# Screening crystals of space group R3m by minimum direct gap

Goal: find, among 14 crystals of space group R3m, a crystal whose minimum direct gap is within 0.10 eV of 3.72 eV. The minimum direct gap of each candidate is calculated separately with HSE06 in the unnamed plane-wave code. Lattice parameters and atomic positions were fixed at the values from an r2SCAN relaxation.

Known values of mean atomic mass for all candidates:

```json
[
  {"candidate": "Si7Sn", "mean atomic mass (u)": 39},
  {"candidate": "Ga2In5P7", "mean atomic mass (u)": 66},
  {"candidate": "B5SbAs3P", "mean atomic mass (u)": 43},
  {"candidate": "Ga2In5As7", "mean atomic mass (u)": 88},
  {"candidate": "Lu2YAlN4", "mean atomic mass (u)": 65},
  {"candidate": "Al3GaInAs5", "mean atomic mass (u)": 64},
  {"candidate": "Ga4In3Sb7", "mean atomic mass (u)": 105},
  {"candidate": "Ga2In5N7", "mean atomic mass (u)": 58},
  {"candidate": "MgGaInO4", "mean atomic mass (u)": 39},
  {"candidate": "CuCSN", "mean atomic mass (u)": 30},
  {"candidate": "ZnSiN2", "mean atomic mass (u)": 30},
  {"candidate": "AuCSN", "mean atomic mass (u)": 64},
  {"candidate": "KLiNb2O6", "mean atomic mass (u)": 33},
  {"candidate": "Ga2B3As5", "mean atomic mass (u)": 55}
]
```

Earlier results for crystals of space group R3m show that those with a higher mean atomic mass mostly have a smaller minimum direct gap. This guides the choice of candidates.

First, Ga2In5N7 is calculated. Its minimum direct gap is 0.79 eV.

That is too low, so a crystal with a lower mean atomic mass comes next: CuCSN, with a mean atomic mass of 30 u. It gives 3.77 eV.

With this result the crystal in question is found, after two runs.